Which of 11 crystals that contain zinc has a shear modulus of 26 GPa, within 2 GPa? The shear modulus is calculated with PBE in the unnamed plane-wave code, one candidate at a time.

Earlier calculations provide the following formation energy for the candidates.

| candidate | structure | formation energy (eV/atom) |
|---|---|---|
| ZnGeP2 | I-42d | -0.233 |
| Zn3CdTe2S2 | Cmm2 | -0.555 |
| LiZn2Ru | Heusler | -0.105 |
| MgZnSn4O10 | Amm2 | -1.682 |
| TiZnSeC | R3m | -0.024 |
| MgZnGe4O10 | Amm2 | -1.664 |
| Zn3CdSeS3 | Amm2 | -0.717 |
| ScZnGaO4 | Imma | -2.296 |
| MgZnSi4O10 | Amm2 | -2.366 |
| ZnAl6SiN8 | Pm | -1.203 |
| ZrZnO3 | C2/m | -2.557 |

The choice is guided by earlier results for crystals that contain zinc. In these, a higher formation energy mostly accompanies a lower shear modulus. The search starts with ZnAl6SiN8, which gives 118 GPa. To bring the value down, a candidate with a higher formation energy is taken: LiZn2Ru, at -0.105 eV/atom. The result is 38 GPa. This is too high, so a crystal with a higher formation energy is next: TiZnSeC, with -0.024 eV/atom. It gives 24 GPa. The search is complete. This crystal is the one that was looked for.